At what share of Mg replaced by Zn does the volume per atom of MgTe (NiAs type) come to 22.584 Å³, within 0.200 Å³? To find out, calculations were run with LDA in CP2K. Calculations are available only at the settings 0, 16.7, 50, 83.3 and 100 %.

At 50 %, the first calculation yields 24.269 Å³. Since the result is too high and its dependence on the setting is not yet known, a second calculation is made at 100 %, giving 22.545 Å³. That result is within the tolerance, and the search is complete after two runs. Interpolation between the runs suggests that 22.584 Å³ is reached precisely at about 98.9 %.